Among 16 crystals that contain strontium, the one sought has a band gap of 3.683 eV, allowing 0.100 eV. Its band gap is obtained candidate by candidate with r2SCAN+D3(BJ) in VASP. Each candidate's formation energy, taken from earlier calculations, is shown in the following table.

```
candidate	structure	formation energy (eV/atom)
SrS	rock salt	-2.55
SrAu5	P6/mmm	-0.47
SrHg2SnO5	P3m1	-1.14
SrPbH4	P4/nmm	-0.20
Sr4SeS3	Pm-3m	-2.51
SrPbF4	P4/nmm	-3.34
Sr4Se3S	Pm-3m	-2.43
Na4SrTe2F2	P4/mmm	-1.82
SrBiAsS6	P312	-0.44
SrSnO2	P4mm	-2.19
K2SrH2Br2	P4/mmm	-1.36
BaSrTl4O4	P2/m	-1.62
Sr2N	R-3m	-0.75
SrO	rock salt	-3.08
Sr2AuP	Heusler	-1.05
SrCaH4	P4/mmm	-0.65
```

In earlier results for crystals that contain strontium, crystals whose formation energy is higher mostly had a smaller band gap. The search follows this rule within the family. For Sr4Se3S, the first candidate, the calculation gives 2.669 eV. The value is below the target. A candidate with a lower formation energy, SrO at −3.08 eV/atom, gives 3.744 eV. That value meets the target of 3.683 eV, so this crystal is the one looked for.